## Worked example: which of the crystals of the Cu3Au type has the wanted bulk modulus

We are given 13 crystals of the Cu3Au type. We look for one whose bulk modulus equals 319 GPa to within 5 GPa. Each candidate is calculated separately with PBEsol in VASP.

For each candidate, the volume per atom is known from earlier work. We list them here.

```
candidate	volume per atom (Å³)
InCu3	13.650
Ag3Sn	18.160
Ag3Bi	19.666
NbZn3	14.580
CuIr3	13.602
CdAu3	17.535
AuSn3	23.652
AlPd3	14.249
Mg3Sn	21.953
InAu3	17.923
Pt3Pb	16.832
InAg3	17.738
Cu3Ag	12.726
```

Earlier results give us a guide for crystals of the Cu3Au type. In them, the volume per atom and the bulk modulus mostly move in opposite directions. So a larger volume per atom points to a lower bulk modulus.

We start with Ag3Sn. The calculation gives 101 GPa. The result falls short of the target. The next candidate should have a smaller volume per atom. We take CuIr3, whose volume per atom is 13.602 Å³, and obtain 321 GPa. This lies within the tolerance. The search therefore stops at this crystal.